**Tuning the mean nearest-neighbour distance of GaBi2SbTe6 (Cm) by biaxial strain in the (100) plane**

Sought: the biaxial strain in the (100) plane at which GaBi2SbTe6 (Cm) has a mean nearest-neighbour distance of 2.972 Å, within 0.001 Å. Calculated with rev-vdW-DF2 in VASP. Calculations can be run at 0, +0.5, +1 and +1.5 % only.

A first run at 0 % yields 2.960 Å. The value so far is too low. Since stretching a crystal usually moves its atoms apart, the next run uses +0.5 %, which gives 2.965 Å.

By a straight line through the last two runs, the target lies near +1.20 %. At +1 %, the nearest available setting, the result is 2.970 Å. The step moved toward the target but fell short. At +1.5 % the result is 2.975 Å. The search ends without a match. The results for +1 % and +1.5 %, which are neighbours, bracket 2.972 Å, yet both fall outside the tolerance. The closest is +1 % at 2.970 Å, and linear interpolation puts the target near +1.20 %.

For reference, the complete sequence of runs is tabulated below.

| strain (%) | mean nearest-neighbour distance (Å) |
|---|---|
| 0 | 2.960 |
| 0.5 | 2.965 |
| 1 | 2.970 |
| 1.5 | 2.975 |